Controlling the density of ZnCdSeS (P3m1) through the pressure

To locate the pressure giving a density of 5.14 g/cm³ (within 0.01 g/cm³) for ZnCdSeS (P3m1), a series of Stillinger-Weber calculations was run in LAMMPS. The grid of settings comprised 0, 1, 2 and 4 GPa only.

At 0 GPa, the initial calculation yielded 5.06 g/cm³. Because pressure raises the density, and the result up to that point was too low, 1 GPa was chosen next. It gave 5.13 g/cm³. With this result inside the tolerance, the search ended.